Picking one of the crystals of four elements by its Young's modulus

Here the question is which crystal among 10 crystals of four elements reaches a Young's modulus of 37.19 GPa, within 8.00 GPa. We calculate the Young's modulus candidate by candidate with MACE-MPA-0+D3(BJ) in MACE. For every candidate the mean nearest-neighbour distance is known from earlier calculations, and the table below summarises these values.

| candidate | structure | mean nearest-neighbour distance (Å) |
|---|---|---|
| MgAgPO4 | Cmcm | 1.73 |
| K2Hg2SbAs | P-6m2 | 3.01 |
| HfTi2SnO8 | Imm2 | 1.98 |
| GaIn2Se2S | Cm | 2.54 |
| K2LaLuTe4 | C2/m | 3.17 |
| Ba2InSbO6 | P4/mmm | 2.20 |
| YScAl2O6 | P-3m1 | 1.92 |
| Ba2BiSbO6 | Fm-3m | 2.25 |
| Ba5CaSb2N2 | I4/mmm | 2.85 |
| YScAl2N4 | R-3m | 2.15 |

Earlier results for crystals of four elements show that those with a larger mean nearest-neighbour distance mostly have a lower Young's modulus, and we use this to guide the choice of candidates.

The first candidate is MgAgPO4, and the calculation gives 102.12 GPa. Because the value is above the target, we look for a larger mean nearest-neighbour distance and take HfTi2SnO8 (1.98 Å). Its result is 243.70 GPa. The rule of thumb fails for HfTi2SnO8, whose result lies further from the target than before. The mean nearest-neighbour distance alone does not settle the matter, and we carry on. Because the value is above the target, we look for a larger mean nearest-neighbour distance and take K2Hg2SbAs (3.01 Å). Its result is 38.74 GPa. That makes this crystal the one sought, and no further candidates need to be checked.